Which of 11 films that contain mercury has an ionisation energy of 5.938 eV, within 0.030 eV? The ionisation energy is calculated with PBEsol in Quantum ESPRESSO, one candidate at a time. Earlier calculations give the following values of mean nearest-neighbour distance for the candidates.

| candidate | crystal structure | film | mean nearest-neighbour distance (Å) |
|---|---|---|---|
| Zn3Hg2SeS4(010) | Imm2 | 7.9 Å | 2.338 |
| CdHgTeS(11-20) | P3m1 | 4.4 Å | 2.521 |
| Cd3HgTe4(010) | Cm | 11.5 Å | 2.778 |
| MgHg2Te2S(100) | Imm2 | 6.7 Å | 2.617 |
| Hg5Te3Se2(11-20) | R3m | 9.0 Å | 2.671 |
| KHgSb(11-20) | P6_3/mmc | 9.6 Å | 2.936 |
| Hg3Te2Se(100) | I-4m2 | 9.0 Å | 2.692 |
| ZnHg4Se5(11-20) | R3m | 4.3 Å | 2.516 |
| Cd3HgTe3Se(11-20) | R3m | 11.3 Å | 2.720 |
| CdHgS2(11-20) | P3m1 | 6.2 Å | 2.461 |
| HgTe(110) | zinc blende | 11.5 Å | 2.777 |

Among films that contain mercury, those with a larger mean nearest-neighbour distance have mostly had a lower ionisation energy in earlier results, and the search uses this as a guide. For Cd3HgTe3Se(11-20), the first candidate, the ionisation energy comes out as 5.207 eV. This is below the target, so the next candidate has a smaller mean nearest-neighbour distance: CdHgS2(11-20), with a mean nearest-neighbour distance of 2.461 Å. It gives 5.931 eV. This matches the target within the tolerance, so this crystal is the one sought.